What strain along [010] under uniaxial stress brings the density of Mo4TeSe6S (Pm) to 6.86 g/cm³? We accept anything within 0.01 g/cm³ and find it with PBE+D3(BJ) calculations in VASP. The settings we can run are 0, +1.5, +3 and +4.5 %, and those are the only ones available to us.

A first run at 0 % gives 7.04 g/cm³.

The value so far is too high. We know that stretching a crystal usually lowers its density, so the next setting should be on the side this points to. That is +3 %, and it gives 6.92 g/cm³.

Putting a straight line through the last two results puts the target at roughly +4.5 %. The closest setting is +4.5 %, and there we get 6.86 g/cm³.

That falls within the tolerance, so we are done.